The question is which pressure gives BeSO4 (I-4) a band gap of 7.38 eV, within 0.01 eV. It was answered by calculations with AM05 in VASP. Calculations are available only at the following settings: 0, 1.5, 3 and 4.5 GPa.

At 1.5 GPa, the starting point, the result is 7.24 eV. The value is below the target. With only one point the direction is not yet known, so we tried 3 GPa next and got 7.31 eV. A straight line through the last two runs reaches the target at about 4.5 GPa. The nearest available setting is 4.5 GPa, which gives 7.38 eV. This is within the tolerance of the target, so the search stops here after three runs.